We look among 12 crystals of space group Pnma for one with a band gap of 2.972 eV, within 0.200 eV. Each candidate is calculated separately with r2SCAN in VASP. Keep in mind that the geometries come from a PBEsol relaxation carried out beforehand.

The following table gives the known mean atomic mass of each candidate.

```
candidate  mean atomic mass (u)
BaCeO3                       65
LiFePO4                      23
CdTiO3                       42
LiClO3                       18
YNi                          74
NiGe                         66
ZrSi                         60
Pt2Ge                       154
La2TiO5                      51
SrHfO3                       63
Na2S                         26
TiCoSi                       45
```

For crystals of space group Pnma, earlier results suggest a simple rule: a higher mean atomic mass usually means a smaller band gap. We let this rule steer the search.

The first calculation, for ZrSi, gives 0.000 eV. As the value falls short of the target, the next candidate is chosen with a lower mean atomic mass. This is LiClO3 (18 u), which yields 5.355 eV. Drawing a straight line through the last two results, we expect the target at a mean atomic mass of roughly 37 u. We take CdTiO3 (42 u) and obtain 2.630 eV. With the value too low, the next choice is Na2S, which has a lower mean atomic mass of 26 u and gives 2.949 eV. The search ends here, since this is the crystal we wanted.